# Identifying a crystal of suitable longitudinal speed of sound among crystals of space group R3

Among 16 crystals of space group R3, the aim is to find one whose longitudinal speed of sound equals 8.151 km/s to within 0.200 km/s. Candidates are calculated one after another with PBEsol in VASP. The table below lists the mean nearest-neighbour distance of every candidate, taken from earlier calculations.

```
candidate    mean nearest-neighbour distance (Å)
Hf3Sn3N8                                   2.039
Ti2AlCuO6                                  1.900
Sc2GaInO6                                  2.017
MgHf2ZnO6                                  2.028
PdPt3Te3Se5                                2.581
LuAlGa2O6                                  1.941
TaNbMoP3                                   2.486
Ca2TiSnO6                                  2.039
Sc2GaInSe6                                 2.618
Al3GaO6                                    1.873
Lu2AlGaO6                                  1.989
Sc2SnPbO6                                  2.098
Lu2ScAlO6                                  2.002
Lu2GaInO6                                  2.059
LuScAlInO6                                 1.996
Sc2GaInS6                                  2.482
```

Within crystals of space group R3, earlier results link a larger mean nearest-neighbour distance to a smaller value of longitudinal speed of sound in most cases. The candidates are chosen accordingly.

For Lu2AlGaO6, the first candidate, the calculation gives 6.135 km/s.

Because the result is too low, Al3GaO6 is calculated next. Its mean nearest-neighbour distance of 1.873 Å is smaller, and it yields 9.502 km/s.

A linear estimate from the last two results puts the target near a mean nearest-neighbour distance of 1.920 Å. The nearest remaining candidate is Ti2AlCuO6 (1.900 Å), which yields 8.127 km/s.

This crystal fulfils the condition, which concludes the search.